Among 14 films that contain oxygen, the task is to find one with an electron affinity of 4.270 eV, within 0.200 eV. Candidates were run with LAK in VASP 6.6.1, one by one. Be aware that the structures were not relaxed with the same method. The relaxation was done earlier with r2SCAN. Previous calculations already provide the band gap for all candidates. They are collected in the table.

<table>
<tr><th>candidate</th><th>crystal structure</th><th>film</th><th>band gap (eV)</th></tr>
<tr><td>Al4GeO8(001)</td><td>C2/m</td><td>15.1 Å</td><td>2.943</td></tr>
<tr><td>KClO3(11-20)</td><td>R3m</td><td>11.4 Å</td><td>5.955</td></tr>
<tr><td>ZrGeO4(001)</td><td>I4_1/a</td><td>10.5 Å</td><td>4.673</td></tr>
<tr><td>LiBO2(010)</td><td>P2_1/c</td><td>8.7 Å</td><td>5.886</td></tr>
<tr><td>Mg5ZnO6(010)</td><td>Cmmm</td><td>12.7 Å</td><td>2.957</td></tr>
<tr><td>TaAlO4(110)</td><td>I4_1md</td><td>9.2 Å</td><td>3.749</td></tr>
<tr><td>GeO2(100)</td><td>rutile</td><td>11.1 Å</td><td>3.074</td></tr>
<tr><td>HfO2(010)</td><td>P2_1/c</td><td>10.3 Å</td><td>2.046</td></tr>
<tr><td>Ta2O5(010)</td><td>Cmmm</td><td>19.7 Å</td><td>1.591</td></tr>
<tr><td>AlPO4(110)</td><td>C222_1</td><td>5.1 Å</td><td>6.553</td></tr>
<tr><td>Zn2AgBO4(100)</td><td>I-42m</td><td>11.8 Å</td><td>1.138</td></tr>
<tr><td>NbVO5(010)</td><td>Cm</td><td>9.3 Å</td><td>2.060</td></tr>
<tr><td>CaMoO4(001)</td><td>I4_1/a</td><td>11.3 Å</td><td>3.798</td></tr>
<tr><td>SiO2(0001)</td><td>P3_221</td><td>5.5 Å</td><td>4.245</td></tr>
</table>

The choice is guided by earlier results for films that contain oxygen. In these, crystals with a larger band gap mostly have a smaller electron affinity.

The first candidate is LiBO2(010), whose electron affinity comes out at 0.899 eV.

The result lies below the target. We therefore moved to a smaller band gap and tried HfO2(010) (2.046 eV), which gives 1.868 eV.

The value falls short, which points to a crystal with a smaller band gap. Next is Zn2AgBO4(100) (1.138 eV), giving 5.571 eV.

A straight line through the last two results puts the target at a band gap of about 1.457 eV. Of the crystals left, Ta2O5(010) comes nearest (1.591 eV), and it gives 4.311 eV.

That matches the target of 4.270 eV, and the search ends with this crystal.